The question is simple: for which strain along [111] under uniaxial stress does the minimum direct gap of BaSe (rock salt) come to 3.197 eV, within a margin of 0.004 eV? Calculations with G0W0@PBE in VASP 6.6.1 supply the answer. The crystal structures had already been relaxed with PBEsol before these calculations were made. Only certain settings are open to the calculations here, namely -3, -2, -1 and 0 %.

A first calculation at 0 % comes out at 3.283 eV. The search began at an extreme setting, and the result came out too high. That leaves settings on one side only. Trying −1 % next gives 3.255 eV. The linear estimate from the two latest runs is about −3.1 %. Running at −3 %, the nearest possible setting, gives 3.196 eV. The result is within the tolerance, so the search finishes after three runs.